The aim is to find the pressure at which the volume per atom of LaAgSb2 (P4/nmm) reaches 24.474 Å³, within 0.100 Å³. Calculations with PBEsol in VASP 6.6.1 are used to answer this. Because the runs were restricted to 0, 2, 4 and 8 GPa, intermediate settings are not considered here.

Starting at 0 GPa, the calculation returns 25.504 Å³. As the result is too high and pressure lowers the volume per atom, the search moves to 2 GPa. That run gives 24.823 Å³. Although the last step went the right way, it fell short, so the next run is made further on at 4 GPa. It yields 24.228 Å³. The target 24.474 Å³ falls between the results for 2 GPa and 4 GPa, which are adjacent settings. Both miss the tolerance. Closest: 4 GPa, at 24.228 Å³. A straight line between the two results crosses the target near 3.2 GPa.